Determination of the pressure at which Al2GaP2N (P3m1) attains a target lattice parameter a

The question addressed was at which pressure the lattice parameter a of Al2GaP2N (P3m1) attains 3.656 Å, within 0.003 Å. It was answered by RPBE calculations performed with SIESTA. For this search, computations are limited to the settings 0, 1.5, 3 and 4.5 GPa.

At 0 GPa, a value of 3.721 Å was obtained in the first run. So far the result is too high. It is known that pressure usually shortens the lattice parameters. Accordingly, 3 GPa is chosen as the next setting, and 3.675 Å is obtained. Drawing a straight line through the last two points yields about 4.2 GPa for the target. The next run was therefore performed at 4.5 GPa, giving 3.655 Å. The tolerance is met, and the search is concluded with three runs in total.